The hunt for a set in-plane Young's modulus among sheets that contain aluminium

Calculations with PBEsol in VASP are made one candidate at a time, to find which of 15 sheets that contain aluminium has an in-plane Young's modulus of 68.88 N/m, within 3.00 N/m.

As a starting point, here is the mean nearest-neighbour distance of each candidate from earlier calculations.

```json
[
  {"candidate": "AlBSb2", "mean nearest-neighbour distance (Å)": 2.26},
  {"candidate": "AlGa2In3Se3S3", "mean nearest-neighbour distance (Å)": 2.48},
  {"candidate": "Al2GaIn3Se3S3", "mean nearest-neighbour distance (Å)": 2.48},
  {"candidate": "AlS", "mean nearest-neighbour distance (Å)": 2.31},
  {"candidate": "AlSe", "mean nearest-neighbour distance (Å)": 2.46},
  {"candidate": "AlTe", "mean nearest-neighbour distance (Å)": 2.61},
  {"candidate": "Al6Te3Se2S", "mean nearest-neighbour distance (Å)": 2.51},
  {"candidate": "MgAl2S4", "mean nearest-neighbour distance (Å)": 2.26},
  {"candidate": "CaAl2S4", "mean nearest-neighbour distance (Å)": 2.29},
  {"candidate": "AlBP2", "mean nearest-neighbour distance (Å)": 1.96},
  {"candidate": "Al6Te3SeS2", "mean nearest-neighbour distance (Å)": 2.45},
  {"candidate": "Al2TeSe", "mean nearest-neighbour distance (Å)": 2.55},
  {"candidate": "Al3BP4", "mean nearest-neighbour distance (Å)": 2.06},
  {"candidate": "AlP", "mean nearest-neighbour distance (Å)": 2.26},
  {"candidate": "Al3P2N", "mean nearest-neighbour distance (Å)": 1.96}
]
```

Earlier results for sheets that contain aluminium show that those with a larger mean nearest-neighbour distance mostly have a lower in-plane Young's modulus, which helps guide the choice.

A calculation for AlBSb2 opens the search and yields 56.69 N/m. Below the target, then. Next in line is Al3BP4, chosen for its smaller mean nearest-neighbour distance of 2.06 Å, and it gives 69.02 N/m. This is the crystal the search was looking for, found after two runs.